# Finding the pressure that gives LaClO (P4/nmm) its target minimum direct gap

This part of the work searches over pressure for LaClO (P4/nmm) until its minimum direct gap matches 5.981 eV to within 0.010 eV, using HSE06@PBE calculations in GPAW 26.7.0. All geometries come from an earlier relaxation with PBEsol. The available settings are 0, 1.5, 3 and 4.5 GPa, and nothing in between can be run.

At 0 GPa, the starting point, the result is 6.183 eV. A value that is too high from the very end of the range narrows things down to one side. Our next run therefore used 1.5 GPa, and it returned 6.082 eV.

Following a straight line through the last two runs, the target should be near 3.0 GPa. At 3 GPa, the nearest setting available, we get 5.987 eV. With that inside the tolerance, we can stop. The search used three runs altogether.